Task: find the strain along [001] under uniaxial stress at which the volume per atom of ZrHfO4 (I4_1/a) reaches 11.28 Å³, within 0.01 Å³. Each trial is a PET-MAD-S 1.6 calculation in UPET 0.3.1. The settings that can be run are -0.8, 0, +0.8 and +1.6 %, and nothing in between.

The first run, at 0 %, gives 11.20 Å³. So far the result is too low, and it is known that stretching a crystal usually gives it more volume. The search therefore continues with +1.6 % and obtains 11.35 Å³. A straight line through the last two runs reaches the target at about +0.85 %. The nearest available setting is +0.8 %, which gives 11.28 Å³. The target of 11.28 Å³ is now met within the tolerance, and the search is complete.